Goal: a mean nearest-neighbour distance of 2.045 Å (within 0.001 Å) for Te3O4 (Pmmm), to be reached by adjusting the pressure. All runs used MACE-MPA-0+D3(BJ) in MACE 0.3.16. Runs were possible only at 0, 2, 4 and 6 GPa.

A first calculation at 0 GPa gave 2.062 Å. Result too high. Because pressure usually brings the atoms closer together, the search moved to 4 GPa, which returned 2.050 Å. From a straight line through the last two points, the target lay at about 5.7 GPa. At 6 GPa, the nearest available setting, the result was 2.045 Å. The search ended here, since the result was inside the tolerance. Total: three runs.